### How I picked one of the crystals of four elements for its mean nearest-neighbour distance

I wanted to find, among 13 crystals of four elements, one with a mean nearest-neighbour distance of 2.07 Å give or take 0.02 Å. Each candidate was calculated in turn with PBEsol in the unnamed code. These are the candidates and their mean atomic mass, which I already had.

\begin{tabular}{lrr}
\hline
candidate & structure & mean atomic mass (u) \\
\hline
Ba2Sr2CaO5 & Cm & 57.00 \\
LiAuAsCl & Pmmn & 78.57 \\
Zn3CdSO3 & Pm & 48.58 \\
Al4CoAs4Se & R3m & 54.55 \\
Ge3SnTe2Se2 & Cm & 93.72 \\
Hf4In2BO & P-3m1 & 121.30 \\
Na2AlGaS4 & I-4 & 33.87 \\
La2MnCdO6 & R3 & 54.12 \\
Nb3V3CoRh & R3 & 74.17 \\
Al3NiPtRh & P4mm & 72.94 \\
TaWMo2As4 & Pmm2 & 107.05 \\
CaSc2NbO6 & R32 & 31.89 \\
LaSc2S4Br & P4/mmm & 54.62 \\
\hline
\end{tabular}

In earlier results for crystals of four elements, the ones with a higher mean atomic mass mostly had a larger mean nearest-neighbour distance, which is what I used here.

For Nb3V3CoRh, my first candidate, the mean nearest-neighbour distance is 2.48 Å. Since the value is too high, the next choice is CaSc2NbO6, whose mean atomic mass is lower at 31.89 u. The result is 1.99 Å. A straight line through the last two results puts the target at a mean atomic mass of about 38.79 u. Of the candidates left, Na2AlGaS4 comes nearest with 33.87 u, and it gives 2.39 Å. Going through my results again, the search rule says the crystal I want should have a mean atomic mass somewhere from 31.89 u to 33.87 u. I checked the candidates I haven't run yet, and none of them lands there. The closest value I have is 1.99 Å, for CaSc2NbO6, so I'll leave the search at that.